For Na2S (antifluorite), the biaxial strain in the (001) plane required for a minimum direct gap of 2.38 eV within 0.01 eV is located by successive LDA runs in Elk. All structures had been relaxed with PBEsol prior to these calculations. Calculations are available only at the following settings: -2, -1, 0, +1 and +2 %.

The first setting, 0 %, yields 2.31 eV.
The value falls short of the target, and the direction of change is not yet known. A run at +2 % gives 2.18 eV.
From a straight line through the last two runs, the target lies at about -1.1 %. The run at -1 %, the closest available setting, gives 2.34 eV.
A straight line through the last two runs reaches the target at about -1.8 %. The nearest available setting, -2 %, gives 2.38 eV.
With this result inside the tolerance, the search concludes after four runs.